Identification of a crystal with a target effective hole mass among crystals that contain nitrogen

The question to be answered is which of 12 crystals that contain nitrogen has an effective hole mass of 0.691 mₑ, within 0.010 mₑ. The effective hole mass is calculated for one candidate at a time with PBEsol in VASP 6.6.1.

The minimum direct gap of each candidate is known from earlier calculations and is listed in the table below.

| candidate | minimum direct gap (eV) |
|---|---|
| Sc3InN4 (Cmmm) | 0.680 |
| YAlIn2N4 (C2/m) | 1.403 |
| ZnH4SN2 (P2_1) | 3.090 |
| ScGaN2 (P2/m) | 1.066 |
| Sc6GaInN8 (C2) | 0.878 |
| Sc2AlGaN4 (Cm) | 1.440 |
| YAl5N6 (P2/m) | 1.828 |
| Sc3AlGa2N6 (C2/m) | 1.192 |
| HfSnN2 (Ima2) | 1.595 |
| HfPbN2 (P4/nmm) | 0.610 |
| AlBN2 (R-3m) | 3.442 |
| Sc2GaInB2N6 (C2) | 1.897 |

Among crystals that contain nitrogen, a larger minimum direct gap has mostly been found to go with a larger effective hole mass. The choice of candidates is guided accordingly.

A first calculation is made for ScGaN2, giving 0.508 mₑ. The value lies below the target. A candidate with a larger minimum direct gap is therefore needed, and Sc2AlGaN4, with 1.440 eV, is calculated, giving 0.426 mₑ. The outcome for Sc2AlGaN4 moves away from the target, so the minimum direct gap is seen to be an imperfect guide. The search is continued with the remaining candidates. Since the result falls short of the target, the next candidate should have a larger minimum direct gap. Sc2GaInB2N6 is chosen (1.897 eV), and 1.893 mₑ is obtained. The linear estimate from the last two results is a minimum direct gap of about 1.523 eV. Since HfSnN2, at 1.595 eV, is the closest candidate remaining, it is calculated next, giving 0.686 mₑ. This result is within the tolerance of the target, so the search among the crystals is complete.